**Worked exercise: setting the band gap of LiSiNO (Pca2_1) through the thickness of a film with (100) faces**

The exercise asked at which thickness of a film with (100) faces the band gap of LiSiNO (Pca2_1) reached 3.568 eV, within 0.007 eV. Calculations with PBE in Quantum ESPRESSO were used to answer it. The available settings were 5.2, 7.9, 10.5 and 13.1 Å, and no calculations were made between or beyond them.

Starting at 7.9 Å, we found 3.518 eV. The value was too low. Since one run could not tell us the direction, we tried 5.2 Å next and obtained 3.460 eV. That step moved away from the target, so we turned to 13.1 Å, on the other side, and obtained 3.605 eV. Since the results at 7.9 Å and 13.1 Å bracketed the target, we tried 10.5 Å, which lies between them, and obtained 3.570 eV. The result was close enough to 3.568 eV, within the tolerance, and the search stopped here.